One at a time, candidates from 14 crystals of three elements are calculated with LDA in VASP, until one shows a formation energy of −2.417 eV/atom within 0.100 eV/atom.

Earlier calculations provide the mean nearest-neighbour distance for all candidates, shown in the table.

```
candidate	mean nearest-neighbour distance (Å)
BePbN2 (I-42d)	1.88
Y3AlO6 (R-3)	2.07
Sc2GaN3 (I4/mmm)	2.14
Ti4TaC5 (I4/mmm)	2.12
Li7TaS6 (R3)	2.35
NiPtMo2 (Pmmm)	2.55
Mg5CdAs4 (P-42m)	2.64
WMoO5 (Amm2)	1.89
LiBO2 (P3m1)	1.50
WPI (P-6m2)	2.60
YAlN2 (P-6m2)	2.14
InCu4Ag (F-43m)	2.56
WBiI (P-6m2)	2.83
YScN2 (R-3m)	2.29
```

For crystals of three elements, earlier results suggest that the formation energy is mostly higher where the mean nearest-neighbour distance is larger. The choice of candidates follows this trend.

First, YScN2 is calculated. Its formation energy is −2.157 eV/atom.

The result is above the target. The next candidate, Sc2GaN3, has a smaller mean nearest-neighbour distance of 2.14 Å and gives −1.610 eV/atom.

The result for Sc2GaN3 does not follow the rule of thumb and lies further from the target. Other factors besides the mean nearest-neighbour distance play a part, and the search goes on. To bring the value down, a crystal with a smaller mean nearest-neighbour distance is chosen: WMoO5, at 1.89 Å. It gives −2.390 eV/atom.

This is the crystal the search was looking for, found after three runs.